**Tuning the in-plane stress of ZrCl3 (P6_3/mcm) through the biaxial strain in the (11-20) plane**

We want to find the biaxial strain in the (11-20) plane at which the in-plane stress of ZrCl3 (P6_3/mcm) reaches 1.132 GPa, within 0.100 GPa. To answer this, we run PBE+D3(BJ) calculations in VASP 6.6.1. Calculations can be run only at the settings -2, -1, +1 and +2 %.

A first run at −2 % gives a value of −1.364 GPa. The result is too low. Physics helps with the next choice here: more stretching needs more tensile stress. Following this, we move to +1 %, which gives 0.593 GPa. If we draw a straight line through the last two results, it meets the target near +1.8 %. We therefore run at +2 %, the closest available setting, and obtain 1.129 GPa. Since this falls within the tolerance, the search ends after three runs.

The table below lists all the runs described above, in the order in which they were carried out.

```
strain (%)  in-plane stress (GPa)
−2                         −1.364
1                           0.593
2                           1.129
```